## A search of crystals that contain phosphorus for a given minimum direct gap

Which of the 11 crystals that contain phosphorus has a minimum direct gap of 0.562 eV? A result within 0.100 eV is accepted, and the minimum direct gap is obtained for each candidate separately from PBEsol calculations in Elk. The crystal structures had been relaxed with r2SCAN before these calculations were made. The mean atomic mass of each candidate is already known and is listed below.

```
candidate,structure,mean atomic mass (u)
B2SbP,R3m,43.59
BP,zinc blende,20.89
InBAsP,Pmn2_1,57.88
GaP,zinc blende,50.35
Mg3P2,Pn-3m,26.97
CaMg2AsP,P3m1,38.92
GaP,wurtzite,50.35
AlP,zinc blende,28.98
Al3InAs2P2,Pmm2,50.94
BaBe2P2,I4/mmm,43.46
Cd2SiSnP4,I-4,61.94
```

Earlier results for crystals that contain phosphorus show that those with a higher mean atomic mass mostly have a smaller minimum direct gap. This is used to guide the choice of the next candidate.

The first candidate chosen is CaMg2AsP. Its minimum direct gap is calculated as 1.936 eV.

The value lies above the target. A candidate with a higher mean atomic mass is therefore needed, and InBAsP, with 57.88 u, is calculated, giving 0.169 eV.

A straight line through the last two results puts the target at a mean atomic mass of about 53.66 u. Of the remaining candidates, Al3InAs2P2 comes nearest (50.94 u), and it gives 1.278 eV.

On the basis of the results obtained and the rule used to guide the search, the required crystal is expected to have a mean atomic mass between 50.94 u and 57.88 u. None of the candidates not yet calculated falls within this interval. The closest value found is that of InBAsP, 0.169 eV, and the search is therefore ended after three runs.